Which biaxial strain in the (001) plane gives Co2PdPt (Pmmm) a strain normal to the plane of 0.338 %, within 0.070 %? We answer this with PET-OMat-S calculations in UPET 0.3.1. Here the calculation accepts only a few settings, namely -1.5, -0.75, +0.75 and +1.5 %.

The first run, at +0.75 %, gives -0.406 %.

So far the result is too low. We know that a crystal that is stretched in a plane usually gets thinner across it. This points us to -1.5 %, and the run there gives 0.527 %.

A straight line through the last two runs reaches the target at about -1.04 %. The nearest available setting is -0.75 %, which gives 0.348 %.

This is within the tolerance, so the search stops here.